Screening crystals of two elements for a target minimum direct gap

The task is to identify which of 11 crystals of two elements has a minimum direct gap of 8.833 eV, within 0.300 eV. The minimum direct gap is calculated with G0W0@PBE in VASP 6.6.1, one candidate at a time. All structures were first relaxed using r2SCAN, and the present calculations were performed on these relaxed structures.

The mean atomic mass of each candidate is already known and is listed below.

```
candidate          mean atomic mass (u)
HfO2 (P2_1/c)                      70.2
CO2 (P6_222)                       14.7
Cu2O (Pn-3m)                       47.7
HfC (zinc blende)                  95.3
Cu2Se (Pn-3m)                      68.7
SnO2 (Pbcn)                        50.2
FeSe2 (Pnnm)                       71.3
AlAs (wurtzite)                    51.0
SiO2 (I-42d)                       20.0
Si5Sn (P2_1/m)                     43.2
SiO2 (Fd-3m)                       20.0
```

Among crystals of two elements, a higher mean atomic mass has in earlier results mostly gone with a smaller minimum direct gap, and the selection is guided accordingly.

HfC is calculated first. Its minimum direct gap is 0.550 eV. Since the result is too low, the search moves to a lower mean atomic mass. The candidate Si5Sn, whose mean atomic mass is 43.2 u, gives 0.766 eV. This is too low, so a crystal with a lower mean atomic mass is taken next. The choice is CO2, with a mean atomic mass of 14.7 u, and it gives 9.406 eV. Since the result is too high, the search moves to a higher mean atomic mass. The candidate SiO2 (I-42d), whose mean atomic mass is 20.0 u, gives 9.030 eV. The search among the crystals is therefore complete, with this crystal meeting the target of 8.833 eV.